### Screening crystals that contain titanium by electron–phonon coupling constant

We want to find, among 12 crystals that contain titanium, one with an electron–phonon coupling constant of 0.280 give or take 0.008. Each candidate is calculated in turn using the unnamed plane-wave code with r2SCAN.

For reference, the candidates and their Drude plasma energies from earlier calculations are:

```
candidate,Drude plasma energy (eV)
ScTiSi (P4/nmm),2.652
TiW2 (CdI2 type),5.803
TiH2 (I4/mmm),3.247
Ti2SiN (R3m),4.812
TiCu (P4/nmm),4.315
ZrTi2C3 (Immm),3.479
TiNiSi4 (R-3m),3.255
HfTiN2 (P-6m2),4.194
Ti2AlW (P4/mmm),4.124
TiAlCuIr (F-43m),3.915
Ti2Cu (I4/mmm),3.541
Ti3C2N (I4/mmm),5.323
```

The search draws on a trend seen in earlier results for crystals that contain titanium: a higher Drude plasma energy mostly comes with a larger electron–phonon coupling constant. We start with TiAlCuIr, which gives 0.817. Too high, so we pick a candidate with a lower Drude plasma energy. ScTiSi has 2.652 eV and gives 0.279. This crystal meets the target within the tolerance. The search took two runs in total.